The question is which of 9 crystals that contain lead has a formation energy of -2.325 eV/atom, within 0.080 eV/atom. Candidates were calculated one after another with SevenNet-0 using SevenNet.

For each candidate, the mean nearest-neighbour distance is known from previous calculations and is shown in the table below.

| candidate | structure | mean nearest-neighbour distance (Å) |
|---|---|---|
| Sc4ZnPb | P-6m2 | 2.958 |
| LaTaPb2O6 | Pmm2 | 2.096 |
| TiSnPb2O6 | P4/mmm | 2.162 |
| FePdSnPb3 | C2 | 2.900 |
| Pb2TeS | C2/m | 3.029 |
| Pb6TeSe5 | P3m1 | 3.021 |
| CaPt3PbO8 | R3m | 2.103 |
| TiTaPb2O6 | P4/mmm | 2.153 |
| BaTi2PbO6 | Pmm2 | 2.027 |

In the search, use was made of the tendency, seen in earlier results for crystals that contain lead, of a larger mean nearest-neighbour distance to go mostly with a higher formation energy.

The search was begun with Sc4ZnPb, for which -0.313 eV/atom was obtained. The target having been exceeded, BaTi2PbO6 was chosen for its smaller mean nearest-neighbour distance of 2.027 Å. Its calculation gave -2.749 eV/atom. A straight line through the last two results indicates a mean nearest-neighbour distance near 2.189 Å. Among those left, TiSnPb2O6 (2.162 Å) is nearest and gave -1.857 eV/atom. The two most recent results, joined by a straight line, point to a mean nearest-neighbour distance of roughly 2.091 Å. LaTaPb2O6, with 2.096 Å, is the nearest remaining candidate, and its calculation gave -2.300 eV/atom. The result matches the target of -2.325 eV/atom, and the search among the crystals was ended.